### Selection by band gap within a set of crystals of space group P-43m that contain selenium

The question is which of 8 crystals of space group P-43m that contain selenium has a band gap of 0.99 eV, within 0.10 eV. The band gap is calculated one candidate at a time with rSCAN in GPAW. All calculations start from structures that PBEsol had already relaxed.

Each candidate's mean atomic mass is already known. The table below shows these values.

| candidate | mean atomic mass (u) |
|---|---|
| Hg4Te3Se | 158.02 |
| Cd4TeSe3 | 101.77 |
| Hg4TeSe3 | 145.86 |
| Na3CaLuSe4 | 66.66 |
| Be4TeSe3 | 50.07 |
| Zn4TeSe3 | 78.25 |
| Mg4TeSe3 | 57.72 |
| Na3CaBiSe4 | 70.43 |

Earlier results indicate a rule for crystals of space group P-43m that contain selenium. Those with a higher mean atomic mass mostly show a smaller band gap. The search relies on this rule.

The first candidate is Be4TeSe3. Its band gap comes out as 2.42 eV.

This is too high. A crystal with a higher mean atomic mass is next: Cd4TeSe3, with 101.77 u. It gives 0.94 eV.

This crystal meets the requirement. The search ends after two runs.